Our question: at what pressure does the lattice parameter a of C (diamond) reach 3.528 Å, within 0.001 Å? We answer it with PET-OMAD-S+D3(BJ) calculations in UPET. Runs are possible at 0, 2, 4, 6 and 8 GPa, and at no other setting.

Run one, at 0 GPa, gives 3.544 Å. So far the value is too high. Since pressure usually shortens the lattice parameters, the search moves to 4 GPa. That run gives 3.533 Å. Fit a straight line to the last two points. The target falls at roughly 5.8 GPa. So we run at 6 GPa, the nearest setting. We get 3.528 Å. The result lies within the tolerance. The search is over after three runs.